**Adjustment of the mean nearest-neighbour distance of MgZn3O4 (R3m) by biaxial strain in the (10-10) plane**

The aim is to determine the biaxial strain in the (10-10) plane for which MgZn3O4 (R3m) attains a mean nearest-neighbour distance of 1.9588 Å, within a tolerance of 0.0004 Å. The calculations are carried out in LAMMPS 22 Jul 2025 with rigid-ion Morse. Calculations are available only at the following settings: -1.5, -1, -0.5 and 0 %.

Starting at 0 %, the value obtained is 1.9646 Å. So far the result is too high. It is known that stretching a crystal usually moves its atoms apart. The search therefore moves to −0.5 %, which yields 1.9616 Å. A linear estimate based on the last two results places the target near −0.97 %. The closest setting that can be used is −1 %, and it yields 1.9588 Å. This value meets the target of 1.9588 Å within the tolerance, which concludes the search.

The table that follows gathers all of the runs described above, in their original order.

| strain (%) | mean nearest-neighbour distance (Å) |
|---|---|
| 0 | 1.9646 |
| −0.5 | 1.9616 |
| −1 | 1.9588 |